Among 10 crystals of space group Pm-3m, one with a density of 11.12 g/cm³ (tolerance 0.50 g/cm³) is sought. Each candidate is calculated in turn at the LDA level in VASP.

For all candidates the mean atomic mass is available in advance:

| candidate | mean atomic mass (u) |
|---|---|
| W | 183.8 |
| Fe | 55.8 |
| La3AlSb | 113.1 |
| Mn | 54.9 |
| Ni | 58.7 |
| Li | 6.9 |
| Pt | 195.1 |
| Sn4TeSe3 | 104.9 |
| Ru | 101.1 |
| Ca3PbO | 68.7 |

Earlier results for crystals of space group Pm-3m show that those with a higher mean atomic mass mostly have a higher density. This guides the choice of candidates.

1. The first candidate is Fe. Its density comes out as 8.09 g/cm³.
2. Since the value is below the target, Ru is chosen next for its higher mean atomic mass of 101.1 u. It yields 11.17 g/cm³.

The crystal therefore matches the target, and no further candidates are needed.